## Mean nearest-neighbour distance of Pd2Ge (P-62m) as a function of biaxial strain in the (0001) plane

We determine, with PBE in CP2K, the biaxial strain in the (0001) plane at which Pd2Ge (P-62m) attains a mean nearest-neighbour distance of 2.56 Å to within 0.01 Å. The accessible settings are restricted to -1.5, 0, +1.5 and +3 %.

The first run, at +1.5 %, gives 2.58 Å.

The value is too high. Since stretching a crystal usually moves its atoms apart, the next setting is 0 %, which gives 2.56 Å. This satisfies the tolerance, and the search is complete after two runs.